We search among 16 crystals of four elements for a crystal with a Young's modulus of 307.0 GPa, within 20.0 GPa. We calculate the Young's modulus for one candidate at a time with MACE-MPA-0 in MACE 0.3.16.

Earlier calculations give the following values of volume per atom for the candidates.

| candidate | structure | volume per atom (Å³) |
|---|---|---|
| MnFeNi9Pt | P4mm | 11.6 |
| CdHgSeS | P3m1 | 28.6 |
| ZnAu2Sn2Pb | R3m | 25.2 |
| Ti3Ta2CuRh4 | P4mm | 15.2 |
| Al3BSb2As2 | Amm2 | 23.5 |
| SrY4PbO8 | Amm2 | 15.6 |
| Li2AlInTe4 | I-4 | 32.0 |
| TaW2Mo3C6 | P3m1 | 10.5 |
| LaYAu2O4 | P-6m2 | 18.3 |
| TaVBe2C2 | P-6m2 | 8.5 |
| FeNi9PdPt | P4mm | 11.9 |
| NaScTa2O6 | Fm-3m | 12.6 |
| KLaCrO4 | I4mm | 13.5 |
| VMn2BiO7 | Cm | 12.9 |
| Sr2SiGeO6 | Fm-3m | 10.7 |
| Ga3In3AsP5 | Cm | 24.3 |

The choice of candidates follows a trend seen in earlier results for crystals of four elements. In these, a larger volume per atom usually comes with a lower Young's modulus.

Our first calculation, for Ti3Ta2CuRh4, gives 160.7 GPa. The value falls short of the target. We therefore choose TaVBe2C2, whose volume per atom is smaller at 8.5 Å³, and obtain 521.6 GPa. From a straight line through the two most recent results, the target corresponds to a volume per atom of about 12.5 Å³. The closest remaining crystal is NaScTa2O6 (12.6 Å³), with a result of 167.4 GPa. A linear estimate from the last two results places the target near a volume per atom of 11.0 Å³. The nearest remaining candidate, Sr2SiGeO6 with 10.7 Å³, yields 304.8 GPa. This makes it the crystal sought, and the search stops here.